Screening crystals that contain titanium by minimum direct gap

Which of these 12 crystals that contain titanium has a minimum direct gap of 2.7 eV, within 0.1 eV? I calculate the minimum direct gap one candidate at a time, with PBE in VASP 6.6.1.

Known formation energies of the candidates, from earlier calculations:

```
candidate,structure,formation energy (eV/atom)
Li8TiGeO8,Amm2,-2.226
NaTi2BiO6,P4mm,-2.445
TiSiO4,Fmmm,-2.903
TiSiO4,P-42_1m,-2.757
TiO2,I4_1/amd,-3.071
TiCdSi2O7,C2,-2.546
TiP2S6,Fdd2,-0.601
Sc2TiPbO6,R32,-2.687
TiSi4C5,I-4m2,-0.182
Sr2HfTiO6,I4/m,-3.274
ZrHfTiSiO8,I-4m2,-3.185
TiFe2PbO6,R3,-1.701
```

Earlier results for crystals that contain titanium show that those with a higher formation energy mostly have a smaller minimum direct gap. I use this to choose candidates. Starting with TiSi4C5: 1.0 eV. Too low a result was obtained, and the next candidate, TiFe2PbO6, was picked for its lower formation energy of −1.701 eV/atom. Its result is 0.8 eV. Against expectation, TiFe2PbO6 ends up further from the target. Other things besides the formation energy matter. I carry on. Since the result falls short, Sr2HfTiO6 is chosen for its lower formation energy of −3.274 eV/atom. Result: 2.7 eV. This is the crystal I was looking for.